# Crystals of three elements screened by Debye temperature

Here 10 crystals of three elements are searched for a Debye temperature of 372.6 K, within 10.0 K. PET-OMAD-S runs in UPET take them one after another.

For each candidate, earlier calculations have already given the mean nearest-neighbour distance:

```
candidate  structure  mean nearest-neighbour distance (Å)
Na4IF3         Pm-3m                                 2.71
Rb3AgCl4       Pm-3m                                 3.14
BaSbCl            Cc                                 2.90
GaCuSe2        I-42d                                 2.39
Sc3GaSi        Pm-3m                                 2.66
HfVB4           Immm                                 1.97
ZrCdO3           R-3                                 2.08
HfAlPd2     P6_3/mmc                                 2.63
NbWO5           Amm2                                 1.91
La3YS4         Pm-3m                                 2.86
```

For crystals of three elements, a larger mean nearest-neighbour distance has mostly come with a lower Debye temperature in earlier results, and the choice uses this.

BaSbCl comes first, with a Debye temperature of 133.8 K. To bring the value up, the next candidate has a smaller mean nearest-neighbour distance: GaCuSe2 (2.39 Å). It returns 264.9 K. Linear estimate from the last two results: a mean nearest-neighbour distance near 1.97 Å. Of the remaining candidates, HfVB4, at 1.97 Å, comes nearest. Result: 804.7 K. To bring the value down, the next candidate has a larger mean nearest-neighbour distance: ZrCdO3 (2.08 Å). It returns 375.5 K. That matches 372.6 K within the tolerance, so this is the crystal.